At which biaxial strain in the (10-10) plane does ZnO (wurtzite) have a mean nearest-neighbour distance of 1.967 Å, within 0.001 Å? Calculations with AM05 in SIESTA provide the answer. We cannot choose the setting freely, because runs are possible only at -0.8, 0, +0.8 and +1.6 %.

At 0 %, the starting point, the result is 1.971 Å.

As stretching a crystal usually moves its atoms apart, and the present value is too high, the search moves towards -0.8 %. With this setting we obtain 1.966 Å.

Since this lies within the tolerance, no further runs are needed. In total the search took two runs.